The task is to find the biaxial strain in the (001) plane that brings the minimum direct gap of Sr2ZrSnO6 (I4/m) to 5.873 eV, within 0.010 eV. Each run uses HSE06@PBE in GPAW. The geometries rest on a prior relaxation with r2SCAN, a different method from the one used for the values. Runs are possible at -0.75, 0, +0.75 and +1.5 % only.

The search begins at 0 %, which yields 6.048 eV. This is above the target. One run does not show which way to move, so a second run follows at +1.5 %. It gives 5.871 eV. This result is close enough to 5.873 eV, and the search ends after two runs.